The task was to determine the strain along [11-20] under uniaxial stress that brings the uniaxial stress of MgIBr (P3m1) to 0.4 GPa within 0.1 GPa. I used LDA in GPAW 26.7.0 for this. The calculations can only be carried out at -1.6, -0.8, +0.8 and +1.6 %, so the answer is limited to these settings.

A first run at +1.6 % gave a value of 0.8 GPa.

It is known that more stretching needs more tensile stress. As the value was too high, the next run used -0.8 %, and the result was -0.4 GPa.

A linear estimate based on the last two runs gives about +0.80 %, so I took the nearest available setting, +0.8 %. It gave 0.4 GPa.

As this is within the tolerance, no further runs were needed. The search took three runs in total.